Adjusting biaxial strain in the (001) plane to obtain a given volume per atom for WO3 (ReO3 type)

Calculations with PBEsol, run in VASP 6.6.1, are used to locate the biaxial strain in the (001) plane at which the volume per atom of WO3 (ReO3 type) comes to 14.015 Å³, with a tolerance of 0.030 Å³. Calculations are available at -1, -0.5, 0, +0.5 and +1 % and at no other settings.

We begin at -1 %, where the calculation yields 13.552 Å³.

The value so far is too low. Since stretching a crystal usually gives it more volume, the next setting is 0 %, which gives 13.807 Å³.

A linear estimate from the last two results puts the target near +0.82 %. The closest setting that can be used is +1 %, where the result is 14.065 Å³.

Since the results at 0 % and +1 % bracket the target, +0.5 %, which lies between them, is tried next, giving 13.936 Å³.

Both +0.5 % and +1 %, adjacent in the list of settings, give results on opposite sides of the target of 14.015 Å³, and neither is close enough. The nearer is +1 %, with 14.065 Å³. Interpolating linearly between them gives about +0.81 %.

All runs described above are collected in the following table, in the order in which they were carried out.

| strain (%) | volume per atom (Å³) |
|---|---|
| -1 | 13.552 |
| 0 | 13.807 |
| 1 | 14.065 |
| 0.5 | 13.936 |